The minimum direct gap of crystals of space group Cm and selection of a candidate with the target value

A crystal with a minimum direct gap of 0.5 eV, within 0.1 eV, was searched for among 14 crystals of space group Cm. To this end, the minimum direct gap was computed with VASP 6.6.1, using PBE, for one candidate at a time.

Values of the mean nearest-neighbour distance are available from earlier calculations for all candidates and are collected in the following table.

```
candidate    mean nearest-neighbour distance (Å)
MgZn3Se4                                  2.4965
GaAl3N4                                   1.9091
ZrTa2CdO8                                 1.9757
Al3Ga2Sb5                                 2.6941
MgZn6O7                                   1.9972
MgSnBi2O6                                 2.0510
LaY2ScO6                                  2.1989
Ge2Sb2S5                                  2.4873
Ga8As7P                                   2.4618
Be3Cd5Te8                                 2.6130
HfGeSn2P4                                 2.4294
GaInAsP                                   2.4893
ZnBe3TeSe2S                               2.2567
Mg2Cd6Se5S3                               2.5782
```

The choice of the next candidate was based on earlier results for crystals of space group Cm, according to which a larger mean nearest-neighbour distance is mostly accompanied by a smaller minimum direct gap. Initially, MgSnBi2O6 was calculated, and its minimum direct gap was found to be 3.1 eV. A crystal with a larger mean nearest-neighbour distance was required, since the result was too high. For Be3Cd5Te8, with 2.6130 Å, the calculation yielded 1.1 eV. As the value was too high, Al3Ga2Sb5 was taken next because of its larger mean nearest-neighbour distance of 2.6941 Å. A value of 0.6 eV was obtained. This crystal is therefore the one that was sought, and the search was ended.